## Crystals that contain barium: selecting by formation energy

Target: a formation energy of -2.11 eV/atom, within 0.09 eV/atom. Candidates: 9 crystals that contain barium. Method: PBEsol in VASP, one calculation at a time.

Each candidate has a known mean nearest-neighbour distance from earlier work. The values are these:

| candidate | mean nearest-neighbour distance (Å) |
|---|---|
| Ba2Ga2HgO6 (R-3m) | 2.00 |
| Ba2PtH6 (Cmce) | 2.09 |
| BaSn2PbO6 (Amm2) | 2.17 |
| Ba2CoB6O12 (R-3) | 1.52 |
| BaAgF6 (R-3m) | 2.08 |
| BaFe4Sb12 (Im-3) | 2.59 |
| BaSr2Si6N2O12 (P-3) | 1.77 |
| BaLaMg4 (F-43m) | 3.32 |
| BaMnO3 (P6_3/mmc) | 2.09 |

Among crystals that contain barium, earlier results link the two properties. When the mean nearest-neighbour distance is larger, the formation energy is mostly higher. The choice follows this.

Start with BaSn2PbO6. Result: -1.93 eV/atom. Since the result is too high, the next candidate has a smaller mean nearest-neighbour distance. This is BaAgF6, with 2.08 Å. Its result: -2.06 eV/atom. The result is within the tolerance. The search ends with this crystal.